The formation energy across crystals that contain indium and how to hit a target

We search 8 crystals that contain indium for a formation energy of -0.230 eV/atom, within 0.040 eV/atom, calculating one candidate after another with LDA as implemented in SIESTA.

Each candidate's volume per atom has been calculated before, and the values are gathered here.

| candidate | volume per atom (Å³) |
|---|---|
| InAuTeS (R3m) | 26.9 |
| AlIn4Sb3As2 (R3m) | 30.4 |
| In4As3P (I2_12_12_1) | 27.1 |
| In2SeS (P-3m1) | 27.0 |
| Y2AlInN4 (P3m1) | 15.1 |
| LiInS2 (P3m1) | 21.8 |
| ZrInN2 (P4/mmm) | 12.3 |
| In4BiSbP2 (Pmm2) | 29.9 |

Earlier results for crystals that contain indium show that those with a larger volume per atom mostly have a higher formation energy, which helps guide the choice here.

We begin with Y2AlInN4, whose formation energy comes out as -1.433 eV/atom.

The last result is too low, which points to a crystal with a larger volume per atom. For AlIn4Sb3As2, with 30.4 Å³, we get -0.145 eV/atom.

The last two results, joined by a straight line, suggest a volume per atom of about 29.4 Å³. The closest remaining match is In4BiSbP2, with 29.9 Å³, giving -0.049 eV/atom.

Contrary to expectation, In4BiSbP2 takes us further from the target. The volume per atom is evidently not the whole story, and the search continues. Since the result is above the target, the next candidate should have a smaller volume per atom. We pick In4As3P (27.1 Å³), which gives -0.224 eV/atom.

So this crystal is the one sought, found in four runs.